The question addressed was at which pressure the volume per atom of SrTiO3 (cubic perovskite) attains 12.15 Å³, within 0.01 Å³. It was answered by PBE calculations performed with the unnamed plane-wave code. For this search, computations are limited to the settings -2, -1, 0, 0.3, 0.7, 1.5, 5 and 10 GPa.

The search was started at 0 GPa. The result was 12.20 Å³. So far the result is too high. It is known that pressure lowers the volume per atom. Accordingly, 5 GPa is chosen as the next setting, and 11.87 Å³ is obtained. A straight line through the last two runs reaches the target at about 0.76 GPa. The nearest available setting, 0.7 GPa, was used next and gave 12.15 Å³. The tolerance is met, and the search is concluded with three runs in total.